Choosing the biaxial strain in the (0001) plane that gives ZnGeO3 (R-3) a target birefringence

Using the unnamed code and PBEsol, we search for the biaxial strain in the (0001) plane at which ZnGeO3 (R-3) reaches a birefringence of -0.065 within 0.003. Calculations are available only at the following settings: -2.4, -1.2, +1.2 and +2.4 %.

The first run, at -2.4 %, gives -0.009. Here the first result is too high, and it came from an extreme setting. That leaves settings on one side only. Taking +1.2 % next, we obtain -0.063. With this result inside the tolerance, the search ends after two runs.